**Determination of the strain along [010] under uniaxial stress that gives W2Mo (Fmmm) the required volume per atom**

At which strain along [010] under uniaxial stress does W2Mo (Fmmm) attain a volume per atom of 15.890 Å³, within a tolerance of 0.008 Å³? Calculations with EAM in LAMMPS are used to answer this. Runs can be carried out at -0.75, 0, +0.75 and +1.5 % only.

A first calculation is carried out at 0 %. It gives 15.841 Å³. With the value too low, the relation that stretching a crystal usually gives it more volume determines the side on which to continue. The run at +1.5 % returns 15.945 Å³.

Fitting a straight line to the two most recent runs gives an estimate of about +0.71 %. The nearest setting that can be used is +0.75 %, where the result is 15.892 Å³. This result is within the tolerance, and the search ends after three runs.

All runs discussed in this section are collected in the following table, ordered as they were made.

```
strain (%)  volume per atom (Å³)
0                         15.841
1.5                       15.945
0.75                      15.892
```